# Effective electron mass across crystals that contain lead: searching for a target value

Out of 11 crystals that contain lead, the goal is one with an effective electron mass of 0.56 mₑ, within 0.06 mₑ. Candidates are calculated one after another with PBEsol in CP2K 2026.2. Earlier calculations give the following minimum direct gaps for the candidates:

```
candidate   structure  minimum direct gap (eV)
Pb2SO5           C2/m                    2.993
HfTiPb2O6         R3m                    2.522
CaZrTiPbO6      F-43m                    2.445
Pb2SbCl          P3m1                    0.697
NbInPb2O6      P4/mmm                    1.594
La2HfPbO6         R-3                    2.532
InPbI3           Cmcm                    1.671
TiSnPb2O6         R3m                    2.332
ZrHfPb2O6        I4/m                    2.218
CdPbSe2          P3m1                    1.522
Nb2PbO6            R3                    2.679
```

A rule of thumb from earlier work on crystals that contain lead: where the minimum direct gap is larger, the effective electron mass is mostly larger. This guides the choice here.

Starting with InPbI3, the result is 0.31 mₑ. The result is below the target, so I moved to a crystal with a larger minimum direct gap, namely ZrHfPb2O6 (2.218 eV). That gives 0.27 mₑ. The result for ZrHfPb2O6 moved away from the target. The minimum direct gap is a guide here, not the whole story. To bring the value up, the next candidate needs a larger minimum direct gap. That is CaZrTiPbO6, with 2.445 eV, which gives 0.61 mₑ. So this crystal is the one, found after three runs.